This search looks for the pressure that gives K3NaS2O8 (P-3m1) a volume per atom of 14.44 Å³, within 0.10 Å³. All runs use PBEsol in VASP. Runs can only be done at the following settings: 0, 2.5, 5, 7.5 and 10 GPa.

At 5 GPa, the first calculation gives 13.03 Å³.

The value so far is too low. Since pressure lowers the volume per atom, the next setting to try is 0 GPa, and it gives 14.50 Å³.

This is close enough to the target of 14.44 Å³, which ends the search after two runs.